This entry records a search for the biaxial strain in the (10-10) plane at which Ga2CS (P3m1) has a maximum zone-centre phonon frequency without LO shift of 624.68 cm⁻¹, to within 1.00 cm⁻¹. All runs use PET-MAD-S 1.6 in UPET 0.3.1. Calculations could be carried out only at the following settings: 0, +1.2, +2.4 and +3.6 %.

The first run, at 0 %, gave 642.56 cm⁻¹. Because the first run was made at the extreme setting and its result was too high, the search can proceed in one direction only. The run at +2.4 % followed and gave 624.20 cm⁻¹. The result agrees with the target of 624.68 cm⁻¹ within the tolerance, so no further runs are needed. The search took two runs. Interpolating between the runs, exactly 624.68 cm⁻¹ would be reached at about +2.34 %.